We want the maximum atomic spin moment of NbCrN2 (P4/mmm) at 2.12 μB, within 0.01 μB. Calculations with LDA in FLEUR tell us which strain along [100] under uniaxial stress achieves this. All structures here are relaxed beforehand with PBEsol. We restrict the search to -3, -1.5, 0, +1.5 and +3 %, since these are the only settings at which a run is possible.

We start with 0 % and obtain 2.08 μB. We fall short of the target, but one point does not tell us which way to move. A second run at −3 % gives 2.02 μB.

We fit a straight line to the last two runs and read off about +2.0 %. The run at +1.5 %, nearest to that, gives 2.10 μB. A linear estimate from the last two runs points to about +2.6 %. We run at +3 %, the closest setting we have, and get 2.12 μB. That value lies close enough to the target, 2.12 μB, and we stop after four runs.

All runs from the steps above appear below, listed in the order we made them.

| strain (%) | max. spin moment of an atom (μB) |
|---|---|
| 0 | 2.08 |
| −3 | 2.02 |
| 1.5 | 2.10 |
| 3 | 2.12 |